## Screening crystals that contain gallium for a given effective electron mass

Which of 11 crystals that contain gallium has an effective electron mass of 0.36 mₑ, within 0.01 mₑ? We compute the effective electron mass one candidate at a time with rSCAN in VASP 6.6.1. All crystal structures had been relaxed with r2SCAN before these calculations. Below are the minimum direct gaps of the candidates, as found in earlier calculations.

```
candidate          minimum direct gap (eV)
GaPO4 (Pnma)                          4.67
Al2GaSb2As (Imm2)                     0.89
YSc4GaN6 (Cm)                         0.90
Al5GaP4N2 (Cm)                        0.65
AlGa3B2N6 (Cm)                        3.23
GaIn5N6 (R3)                          0.30
Al2Ga2SbAs3 (Pm)                      0.99
AlGaInAs3 (P3m1)                      0.59
AlGaIn6S8 (Amm2)                      1.12
Ba3Ga2O6 (I4/mmm)                     1.93
Ga3SbAsP (Imm2)                       0.63
```

Earlier results for crystals that contain gallium show that those with a larger minimum direct gap mostly have a larger effective electron mass, which guides the choice.

First up is GaPO4: 0.43 mₑ. Too high. Next is AlGa3B2N6, with the smaller minimum direct gap of 3.23 eV, giving 0.37 mₑ. The target, 0.36 mₑ, is met within tolerance, so the search ends with this crystal after two runs.